At which biaxial strain in the (100) plane does the density of TiTaGe4 (F222) come to 8.75 g/cm³, within 0.01 g/cm³? This is determined here by calculations with PBE, carried out in SIESTA 5.4.2. Runs can be performed at -0.5, 0, +0.5 and +1 %, and at no settings in between.

Starting from 0 %, the first result is 8.69 g/cm³. At this point the result is too low. It is known that stretching a crystal usually lowers its density. This points the search toward -0.5 %, where the value is 8.75 g/cm³. The value is close enough to the target, and the search ends after two runs.